### Screening crystals with the rock-salt structure by maximum zone-centre phonon frequency without LO shift

Which of these 14 crystals with the rock-salt structure reaches a maximum zone-centre phonon frequency without LO shift of 570.78 cm⁻¹, within 20.00 cm⁻¹? We find out by running PBEsol in Quantum ESPRESSO on one candidate after another.

We start from known values. Earlier calculations give the following bulk moduli:

| candidate | bulk modulus (GPa) |
|---|---|
| ScP | 105 |
| AlP | 109 |
| YAs | 83 |
| YSb | 65 |
| TaC | 347 |
| TiB | 185 |
| BaO | 78 |
| TiC | 269 |
| YBi | 60 |
| YP | 92 |
| CsH | 10 |
| LaS | 91 |
| ScS | 111 |
| LiCl | 35 |

Earlier results give a guide for crystals with the rock-salt structure: when the bulk modulus is higher, the maximum zone-centre phonon frequency without LO shift is mostly higher as well. The first candidate, TiC, comes out at 542.02 cm⁻¹. Too low, so we move to a higher bulk modulus and try TaC (347 GPa), which gives 564.70 cm⁻¹. Close enough to 570.78 cm⁻¹. This crystal is the one we were after.